We look for the biaxial strain in the (100) plane at which TiSnPb2O6 (Pmm2) has an in-plane stress of 2.10 GPa, within 0.30 GPa, and run MACE-MPA-0 calculations in MACE to find it. Runs exist only at the following settings: -1.5, -0.75, +0.75 and +1.5 %.

Starting at -1.5 %, the calculation gives -3.05 GPa. Because the value is too low and more stretching needs more tensile stress, the search chooses +0.75 % next. That run returns 1.20 GPa. A linear estimate from the last two runs puts the target near +1.23 %. We run at +1.5 %, the closest setting available, and obtain 2.24 GPa. This lies within the tolerance, so the search stops.